Determination of the biaxial strain in the (001) plane that yields a prescribed density in Si2GeSn (Pmm2)

A sequence of runs with PBEsol in SIESTA is carried out to identify the biaxial strain in the (001) plane at which the density of Si2GeSn (Pmm2) equals 4.304 g/cm³ within 0.006 g/cm³. The settings considered here are restricted to -2.4, -1.6, -0.8 and 0 %.

At −0.8 %, a value of 4.263 g/cm³ is obtained.

It is known that stretching a crystal usually lowers its density. With the current value too low, the calculation was therefore repeated at −2.4 %, which yielded 4.344 g/cm³.

From a straight line through the two most recent results, the target is expected at about −1.61 %. The run is made at −1.6 %, the nearest available setting, and gives 4.303 g/cm³.

The target is thus reached within the tolerance, and the search was completed after three runs.